### Finding the pressure that gives VPtTe4 (P2/m) the lattice parameter a we want

We want the pressure at which the lattice parameter a of VPtTe4 (P2/m) reaches 5.4830 Å, within 0.0100 Å, and we find it with PBEsol calculations in GPAW 26.7.0. Here the calculations cover 0, 2, 4, 6 and 8 GPa and no other settings.

Running first at 0 GPa, we get 5.6758 Å. Right now we are too high. Here the physics helps: pressure usually shortens the lattice parameters. That points us to 4 GPa, which gives 5.4830 Å. That falls inside the tolerance around the target, and we are done after two runs.